## Screening crystals that contain boron for a prescribed elastic constant C33

The question to be answered is which of 9 crystals that contain boron has an elastic constant C33 of 532.0 GPa, within 10.0 GPa. The elastic constant C33 is calculated for one candidate at a time with LDA in SIESTA. The table below lists the volume per atom of the candidates, taken from earlier calculations.

| candidate | volume per atom (Å³) |
|---|---|
| AlBN2 (P-4m2) | 7.88 |
| InBP2 (P-4m2) | 17.36 |
| AlBP2 (P-4m2) | 15.60 |
| B2AsP (P-4m2) | 12.51 |
| BSb (P-6m2) | 21.75 |
| AlBAs2 (P-4m2) | 17.89 |
| B2AsN (P-4m2) | 9.30 |
| GaBP2 (P-4m2) | 15.34 |
| B2PN (P3m1) | 8.58 |

For crystals that contain boron, earlier results indicate that the elastic constant C33 is mostly lower where the volume per atom is larger. This trend is used in choosing the next candidate. The first candidate chosen is InBP2. Its elastic constant C33 is calculated as 208.2 GPa. As the result is too low, B2AsN is taken next, its volume per atom of 9.30 Å³ being smaller. The calculation gives 460.4 GPa. This is too low, so a crystal with a smaller volume per atom is taken next: AlBN2, whose volume per atom is 7.88 Å³. It gives 535.8 GPa. This result is within the tolerance of the target, so the search among the crystals is complete.